Tuning the mean nearest-neighbour distance of LuMn4Al8 (I4/mmm) by shear strain between [110] and [001]

For LuMn4Al8 (I4/mmm), the mean nearest-neighbour distance depends on the shear strain between [110] and [001]. This search finds the shear strain between [110] and [001] that gives a mean nearest-neighbour distance of 2.5369 Å, within 0.0010 Å. The calculations are done with PET-MAD-S 1.6 in UPET. Runs are possible only at the following settings: 0, +1.2, +2.4 and +3.6 %.

The first run is at 0 %. It gives 2.5472 Å. An extreme setting was used first. Its result is too high. This leaves the settings on one side only. The workflow selects +2.4 % from them and obtains 2.5335 Å. The target lies between the results at 0 % and +2.4 %. The next run is at +1.2 %, between these two settings. It gives 2.5401 Å. The target of 2.5369 Å lies between the results for +1.2 % and +2.4 %. These two settings are neighbours in the available range. Neither result is within the tolerance. The closest is +1.2 %, with 2.5401 Å. A straight line between the two results reaches the target at about +1.8 %.